Which of the 13 crystals that contain nickel reaches a Debye temperature of 465 K, within 10 K, follows from calculations with PET-OMat-S in UPET, run for one candidate at a time.

The following table gives the mean nearest-neighbour distance of each candidate from earlier calculations.

| candidate | structure | mean nearest-neighbour distance (Å) |
|---|---|---|
| Li2InNi | F-43m | 2.6796 |
| Y4Mg2Ni2CuAg | Amm2 | 2.7905 |
| Ni2CuAg3Sn2 | Amm2 | 2.7415 |
| Co2Ni3O5 | R-3m | 2.1223 |
| Hf2Ni8AsP3 | Amm2 | 2.3126 |
| MnNi6Pt | Fm-3m | 2.5514 |
| FeNi3 | Cu3Au type | 2.4968 |
| Nb2NiSnO8 | C2/m | 1.8980 |
| ZrHfNi6 | P-6m2 | 2.5289 |
| Co2Ni | Cm | 2.4648 |
| NiMo3 | Cu3Au type | 2.7344 |
| NiAgAsCl | R3m | 2.4494 |
| MgTi4NiO8 | F-43m | 2.0152 |

The search relies on a trend from earlier results for crystals that contain nickel: where the mean nearest-neighbour distance is larger, the Debye temperature is mostly lower.

1. The first candidate is Li2InNi. Its Debye temperature is 299 K.
2. The result falls short of the target. The search moves to a smaller mean nearest-neighbour distance and takes Hf2Ni8AsP3 (2.3126 Å), which gives 409 K.
3. The last two results, joined by a straight line, point to a mean nearest-neighbour distance of about 2.1258 Å. Co2Ni3O5 (2.1223 Å) lies nearest and gives 556 K.

After three runs, the search stops with no crystal found. The results and the guiding rule give the wanted crystal a mean nearest-neighbour distance between 2.1223 Å and 2.3126 Å, yet none of the untried candidates lies there. Hf2Ni8AsP3 comes closest, with 409 K.